For Ba2TaAlO6 (P4/mmm), the in-plane stress is to be brought to 6.078 GPa, within 0.700 GPa, by choice of biaxial strain in the (100) plane. Each run is a calculation with PBEsol in Quantum ESPRESSO. Runs can be carried out at -2, -1, +1 and +2 % and at no other setting.

First run: −2 %, result −7.519 GPa. The current result is too low. It is known that more stretching needs more tensile stress. The search therefore moves to +1 %, which yields 3.114 GPa.

Fitting a straight line to the last two runs gives roughly +1.8 %. The closest setting is +2 %, where the value is 5.912 GPa. The result lies within the tolerance, and the search stops here, after three runs.